The aim is to find the strain along [111] under uniaxial stress that brings the uniaxial stress of BaSrTi2O6 (Fm-3m) to 5.0 GPa, within a tolerance of 0.9 GPa. The calculations are carried out with rigid-ion Morse in LAMMPS. It should be recorded that runs were possible at -3, -1.5, +1.5 and +3 % and at no other settings.

A first calculation was made at −1.5 %. It gave −4.7 GPa.

It is known that more stretching needs more tensile stress. As the present value is too low, the search moved to +3 %, which gave 8.8 GPa.

A linear estimate from the last two results places the target near +1.7 %. The run at +1.5 %, the closest setting available, gave 4.5 GPa.

This result falls within the accepted tolerance around the target of 5.0 GPa. No further setting was tested.